Which biaxial strain in the (001) plane gives CrAgS2 (C2/m) a mean nearest-neighbour distance of 2.322 Å, to within 0.002 Å? We find out by calculating with PBEsol in VASP. The runs are limited to -2.4, -1.2, 0, +1.2 and +2.4 %, and nothing in between.

At 0 %, our first calculation gives 2.343 Å. Right now we are too high. Here the physics helps: stretching a crystal usually moves its atoms apart. That points us to -2.4 %, which gives 2.321 Å. The run at -2.4 % gives 2.321 Å, and that meets the target.